Search among crystals that contain magnesium for a given electronic permittivity

Target: an electronic permittivity of 6.4 within 0.1. Candidates: 12 crystals that contain magnesium. Calculations: PBEsol, VASP 6.6.1, one at a time.

Earlier calculations give the following values of minimum direct gap for the candidates.

| candidate | minimum direct gap (eV) |
|---|---|
| Ba2MgSO6 (Fm-3m) | 1.51 |
| Mg2SnO4 (P-3m1) | 2.03 |
| MgGa4CdO8 (F-43m) | 2.30 |
| MgVAsO6 (Cm) | 2.23 |
| MgZn5Te6 (Pmm2) | 1.34 |
| MgZnO2 (Pmmn) | 2.83 |
| Mg4Se3S (P-6m2) | 2.17 |
| Mg4TiSnO8 (P2/m) | 2.82 |
| La2MgGeO6 (R-3) | 4.56 |
| MgSiS3 (R-3) | 1.82 |
| Mg4ZnO5 (I4/mmm) | 3.61 |
| MgTe (zinc blende) | 2.35 |

In earlier results for crystals that contain magnesium, the electronic permittivity is mostly lower where the minimum direct gap is larger. This is used to select among the candidates. Run 1, Mg4ZnO5: 3.6. Below the target, so the choice moves to a smaller minimum direct gap. Mg2SnO4 (2.03 eV) gives 3.7. Too low. Next candidate, smaller in minimum direct gap: MgZn5Te6 (1.34 eV), with 8.5. Estimate (straight line, last two results): minimum direct gap of 1.64 eV. Remaining candidate closest to it: Ba2MgSO6, 1.51 eV. Result: 4.3. Result: no crystal found. From the results so far and the rule that guided the search, the wanted crystal should have a minimum direct gap between 1.34 eV and 1.51 eV. No untried candidate lies in this interval. Closest result: MgZn5Te6, with 8.5.